Search for the biaxial strain in the (0001) plane that gives RuBiO3 (R3c) the wanted volume per atom

Using VASP 6.6.1 with PBEsol, a series of runs for RuBiO3 (R3c) was made to locate the biaxial strain in the (0001) plane that gives a volume per atom of 11.885 Å³ to within 0.020 Å³. Only the settings 0, +1, +2 and +3 % were accessible in the calculations.

The search begins at 0 %, where the result is 11.787 Å³.

The value obtained so far is too low. Since stretching a crystal usually gives it more volume, the next run uses +1 %, which gives 11.896 Å³. That is close enough to 11.885 Å³, and the search concludes after two runs.